**Selecting among crystals that contain lanthanum by effective electron mass**

The search covers 13 crystals that contain lanthanum for an effective electron mass of 0.507 mₑ ± 0.030 mₑ. Each candidate is calculated separately with PBEsol in CP2K. Before the calculations, each structure was relaxed with r2SCAN. The candidates and their band gaps, from earlier calculations:

| candidate | structure | band gap (eV) |
|---|---|---|
| LaYAl2O6 | P4/mmm | 3.0 |
| LaYO3 | P3m1 | 3.8 |
| LaYAl2O6 | P-3m1 | 3.4 |
| KLaZrSnO6 | P-42_1m | 2.7 |
| LaYMgO4 | I4mm | 2.6 |
| LaInSe3 | Pnma | 0.9 |
| La2MgO4 | I4/mmm | 2.3 |
| LaScB2S6 | R-3 | 1.8 |
| KLaGeO4 | P4/nmm | 1.4 |
| LaLuTa2O8 | P2 | 4.0 |
| LaMgScO4 | Aem2 | 3.3 |
| LaYTa2O8 | C2 | 4.0 |
| LaAl2BiO6 | P-3m1 | 2.1 |

Among crystals that contain lanthanum, a larger band gap has mostly gone with a larger effective electron mass in earlier results. The search uses this to choose candidates.

First run: LaAl2BiO6, giving 0.436 mₑ. LaYMgO4 follows, chosen for its larger band gap of 2.6 eV. Result: 0.487 mₑ. The target is met within the tolerance, and this crystal ends the search.